On the choice of share of Sn replaced by Ge that gives SiSn (zinc blende) a desired Debye temperature

We ask what share of Sn replaced by Ge brings the Debye temperature of SiSn (zinc blende) to 448.6 K, allowing a deviation of 7.0 K. The answer is sought through calculations with PBE in VASP. Runs are possible at no settings other than 0, 25, 50, 75 and 100 %, so the question can be answered only to within the spacing of this set.

The search opens with a run at 50 %, which gives 365.3 K.

Being too low, this calls for a change of setting, but its direction cannot be told from one run. A second run at 75 % gives 404.8 K.

The direction was right but the step too small, so the next run is made further on, at 100 %, and gives 452.4 K.

With this value inside the tolerance, the search comes to an end.

An interpolation between the runs places the point of exactly 448.6 K at about 98.0 %.

Taken together, the runs form the sequence set out in the following table.

```json
[
  {"share replaced (%)": 50, "elastic Debye temperature (K)": 365.3},
  {"share replaced (%)": 75, "elastic Debye temperature (K)": 404.8},
  {"share replaced (%)": 100, "elastic Debye temperature (K)": 452.4}
]
```